For 9 crystals that contain zinc, the task is to find one whose band gap equals 3.1 eV within 0.1 eV, by calculating the band gap of single candidates in the unnamed plane-wave code with r2SCAN+D3(BJ). For each candidate, the volume per atom has been obtained in earlier calculations. These values are listed here.

| candidate | volume per atom (Å³) |
|---|---|
| ZnH14C14N2Cl2O (P-1) | 10.6 |
| ZnCd3Te4 (P-43m) | 32.9 |
| MgZnO2 (P-4m2) | 11.7 |
| Zn3TeS2 (I-4m2) | 22.0 |
| K2MgZnF6 (Fm-3m) | 12.8 |
| ZnHgSeS (R3m) | 23.8 |
| Zn3CdS2O2 (Amm2) | 17.0 |
| Zn2AlAgSe2S2 (Fmm2) | 21.6 |
| MgZnO2 (C2/m) | 9.4 |

Among crystals that contain zinc, a larger volume per atom has mostly been found together with a smaller band gap in earlier results, and the search is guided accordingly.

A first calculation for MgZnO2 (P-4m2) gave a band gap of 2.6 eV.

Being below the target, the result points to a smaller volume per atom. For MgZnO2 (C2/m) (volume per atom 9.4 Å³), the calculation gave 3.0 eV.

The value falls within the tolerance, so the search was stopped at this crystal.